Search for the share of Te replaced by S that sets the Young's modulus of ZrTe (WC type)

Using PET-MAD-S 1.6 in UPET 0.3.1, runs at several settings of the share of Te replaced by S are made until the Young's modulus of ZrTe (WC type) lies within 5.00 GPa of 161.71 GPa. Calculations are available only at 0, 33.3, 66.7 and 100 %.

At 100 %, the first run yields 241.52 GPa. Settings on only one side remain after the first run, at an extreme setting, returned a value that is too high. Running 33.3 % next gives 163.11 GPa. The target value 161.71 GPa is reached within the tolerance, which ends the search.